This section determines the strain along [100] under uniaxial stress for which MgSiO3 (Pnma) has a band gap of 5.667 eV, with a tolerance of 0.010 eV. The calculations were done with VASP at the PBEsol level. Settings other than -0.75, 0, +0.75 and +1.5 % cannot be run.

The search starts at 0 %, with a result of 5.772 eV.

The result exceeds the target. A second run at +0.75 %, needed to establish the direction, yields 5.672 eV.

This meets the target of 5.667 eV within the tolerance, and the search stops here.